The task: find the biaxial strain in the (001) plane that gives Hf2Ti5N7 (Immm) a volume per atom of 9.49 Å³, within 0.02 Å³. We calculate with PBEsol in VASP. The runs exist for -3.6, -2.4, -1.2 and 0 %, and for no other settings.

The first run, at 0 %, gives 9.95 Å³. Our current result is too high. Because stretching a crystal usually gives it more volume, we choose −1.2 % next. That run gives 9.79 Å³.

Fit a straight line to the last two points. It predicts the target at about −3.4 %. At −3.6 %, the nearest setting, we obtain 9.49 Å³. That is close enough to 9.49 Å³, and we stop here after three runs.